Screening of crystals of three elements for a chosen value of the volume per atom

The aim is to find, among 11 crystals of three elements, one with a volume per atom of 11.808 Å³ to within 0.400 Å³. I compute the volume per atom for one candidate at a time using PBE+D3(BJ) in VASP 6.6.1.

Below, the candidates are listed with their mean atomic mass, which is already known.

| candidate | structure | mean atomic mass (u) |
|---|---|---|
| Sb7AsS12 | Pm | 66 |
| NbAsBr | P3m1 | 83 |
| ZrSn4S10 | P-3m1 | 59 |
| B2PN | Pmm2 | 17 |
| Au2BrCl | I4_1md | 127 |
| NbBiSe4 | Pmn2_1 | 103 |
| Cd2PCl | P3m1 | 73 |
| MoTeC | Cmc2_1 | 79 |
| AgBiSe2 | P3m1 | 119 |
| TiWSe4 | P-3m1 | 91 |
| Re3MoTe8 | Pm | 140 |

For crystals of three elements, earlier results indicate that the volume per atom is mostly larger where the mean atomic mass is higher. This guides my choice.

1. A first calculation for NbBiSe4 yields 25.612 Å³.
2. With the result above the target, I move to ZrSn4S10, whose mean atomic mass of 59 u is lower. The calculation gives 22.361 Å³.
3. Too high. A crystal with a lower mean atomic mass comes next, namely B2PN at 17 u, which gives 11.975 Å³.

The value agrees with 11.808 Å³ within the tolerance, so this crystal is the answer to the search.